## Tuning the density of InAlN2 (R-3m) by strain along [0001] under uniaxial stress

The aim is to find the strain along [0001] under uniaxial stress at which the density of InAlN2 (R-3m) reaches 6.875 g/cm³, within 0.005 g/cm³. This is determined by a series of LDA calculations in VASP. Within this study, a crystal can be evaluated at 0, +0.75, +1.5 and +2.25 % only.

The first run, at +1.5 %, gives 6.841 g/cm³. So far the value is too low. It is known that stretching a crystal usually lowers its density. The search therefore moves to 0 %, and the result is 6.909 g/cm³. A linear estimate from the last two runs places the target near +0.75 %. The closest setting available is +0.75 %, which yields 6.875 g/cm³. The target is reached at +0.75 %, where the calculated value is 6.875 g/cm³.